Which pressure gives TiSi2 (Fddd) a density of 4.03 g/cm³, within 0.01 g/cm³? Runs with optB88-vdW in SIESTA settle it. Runs are possible only at the following settings: 0, 2, 4 and 6 GPa.

At 0 GPa the result is 3.97 g/cm³. The value so far is too low. Since pressure raises the density, the next setting is 2 GPa. It gives 4.03 g/cm³. The result lies within the tolerance, so no further run is needed.